The biaxial strain in the (001) plane at which LuSc5Ta2O14 (C2) reaches a desired volume per atom

To find where the volume per atom of LuSc5Ta2O14 (C2) comes to 11.794 Å³, within 0.030 Å³, we vary the biaxial strain in the (001) plane and calculate each setting with PBEsol in VASP 6.6.1. Only the settings 0, +1.2, +2.4 and +3.6 % are available for calculation.

At 0 %, the calculation returns 11.619 Å³. The current value is too low. It is known that stretching a crystal usually gives it more volume, so the search shifts to +1.2 % and finds 11.796 Å³. This result lies close enough to the target of 11.794 Å³, and the search ends after two runs.